**Selection from films that contain arsenic on the basis of ionisation energy**

Which of 10 films that contain arsenic has an ionisation energy of 5.40 eV, within 0.02 eV? Candidates are calculated one by one, using r2SCAN in GPAW 26.7.0. The table below lists the band gap of every candidate, as obtained in earlier calculations.

```
candidate         crystal structure    film  band gap (eV)
GaAs(11-20)                wurtzite  10.2 Å           1.60
AlGaSbAs(11-20)                 R3m   4.2 Å           1.83
KSn2AsBr2(11-20)              P-6m2   8.3 Å           0.83
In3As2P(100)                  I-4m2   6.4 Å           0.75
CuGeAsSe(11-20)                 R3m   3.9 Å           1.08
CdGeAs2(110)                  I-42d   4.3 Å           1.15
Ga6SbAs5(10-10)                P31m  18.2 Å           1.11
Al4As3P(010)                     Cm   9.9 Å           2.04
Al2InSbAs2(100)                Imm2   8.4 Å           1.17
Al2SbAs(11-20)                  R3m   8.4 Å           1.23
```

In films that contain arsenic, earlier calculations show the ionisation energy tending to be higher when the band gap is larger. Candidates are chosen with this in mind.

1. Ga6SbAs5(10-10) was calculated first and gives 5.01 eV.
2. This is below the target, so a crystal with a larger band gap was chosen next: GaAs(11-20), whose band gap is 1.60 eV. It gives 5.39 eV.

That identifies the crystal sought. The search is complete after two runs.